# Finding the right pressure for a chosen lattice parameter b in BaZrPb2Se7 (Imma)

The goal is a lattice parameter b of 9.3574 Å for BaZrPb2Se7 (Imma), give or take 0.0200 Å. The question is what pressure gets there. We use PBEsol calculations in GPAW 26.7.0 to find out. Runs were possible at a fixed set of settings only. These were 0, 1.5, 3 and 4.5 GPa.

At 4.5 GPa, the calculation gives 9.2736 Å. The search tries 1.5 GPa next and gets 9.4532 Å. The reason for this choice is simple. The value was too low, and pressure usually shortens the lattice parameters. A straight line through the last two runs hits the target at about 3.1 GPa. The nearest available setting is 3 GPa. It gives 9.3557 Å. The value is within the tolerance. No further runs are needed.